### A crystal with a chosen electron affinity among films with (001) faces

Among 16 films with (001) faces, the task is to find one with an electron affinity of 2.1 eV, within 0.2 eV. Candidates were run with WC in GPAW 26.7.0, one by one. The crystal structures were relaxed beforehand with PBE, a different method from the one used for the values here.

The band gap of each candidate is known from earlier calculations and listed below.

```
candidate	crystal structure	film	band gap (eV)
Mg3Si3S2O7(001)	–	7 Å, S at the surface	1.7
HfTiO4(001)	P2_1/c	10.4 Å	2.5
ZnBi2O6(001)	P4_2/mnm	5.0 Å	0.4
PbSe(001)	rock salt	15.5 Å	0.6
SiO2(001)	P4_12_12	7.1 Å	3.9
Si(001)	diamond	10.9 Å, H-capped	1.1
BiF3(001)	Pnma	7.6 Å	4.3
TeO2(001)	P2_12_12_1	17.6 Å	2.9
MgTi2O5(001)	Cmcm	10.1 Å	2.0
LiAlO2(001)	P4_12_12	9.4 Å	3.8
BiS2(001)	C2/m	22.0 Å	1.1
Ti3S2O4(001)	–	7 Å, S at the surface	1.0
Ti3Se2O4(001)	–	7 Å, Se at the surface	0.5
KNaSe(001)	Pnma	8.8 Å	1.8
MgF2(001)	rutile	6.2 Å	6.3
Mg3Si3Se2O7(001)	–	7 Å, Se at the surface	1.0
```

Among films with (001) faces, a larger band gap has mostly gone with a smaller electron affinity in earlier results, and the search uses this.

The search begins with Si(001), which gives 3.9 eV. Above the target, so the search turns to a larger band gap. For LiAlO2(001), with a band gap of 3.8 eV, the result is 2.5 eV. Drawing a straight line through the two most recent results gives a band gap of roughly 4.6 eV. Among those left, BiF3(001) (4.3 eV) is nearest, and its result is 3.1 eV. The result for BiF3(001) moved away from the target, against the rule of thumb, so the band gap is not all that matters. The search continues. Since the value is too high, the next candidate should have a larger band gap. That is MgF2(001), at 6.3 eV, and it yields 2.0 eV. That settles it. This crystal is the one looked for, after four runs in total.